The question to be answered is at which thickness of a film with (100) faces the minimum direct gap of LiSiNO (Pca2_1) reaches 3.620 eV, within 0.010 eV. It is answered by calculations with PBEsol in VASP. The calculations were performed on structures previously relaxed with PBE. The settings at which a calculation may be performed are restricted to 5.2, 7.9, 10.5 and 13.1 Å.

First, the calculation is carried out at 13.1 Å. The result is 3.683 eV. A result that is too high was obtained at the extreme setting used first. Hence only the settings on the remaining side need be considered. With 10.5 Å, the value 3.615 eV is found. The result agrees with the target within the tolerance, so the search is stopped after two runs.